### Which of the crystals that contain iodine reaches the wanted band gap

Among 10 crystals that contain iodine, the aim is to find a crystal with a band gap of 3.80 eV, within 0.10 eV. Each candidate is calculated in turn, using PBE in VASP.

For each candidate, the volume per atom is known from previous calculations. The values are as follows.

| candidate | volume per atom (Å³) |
|---|---|
| PtICl (P-1) | 42.45 |
| AgSn2SeI3 (Amm2) | 36.56 |
| CsI (R3m) | 60.56 |
| CuI (Pm-3n) | 35.36 |
| B3I (I4/mmm) | 14.61 |
| NaCaI3 (cubic perovskite) | 46.41 |
| NaI (wurtzite) | 45.85 |
| AuI3 (ReO3 type) | 46.13 |
| CaGaI3 (P6_3/mmc) | 37.90 |
| Sc2I (I4/mmm) | 26.66 |

The choice is guided by earlier results for crystals that contain iodine, where the band gap is mostly larger when the volume per atom is larger.

The search starts with CuI, and the calculation gives 1.21 eV. This is too low, so the next candidate should have a larger volume per atom. The choice is CsI, whose volume per atom is 60.56 Å³, and it gives 3.86 eV. With this value the crystal meets the requirement, and no further candidates need to be calculated.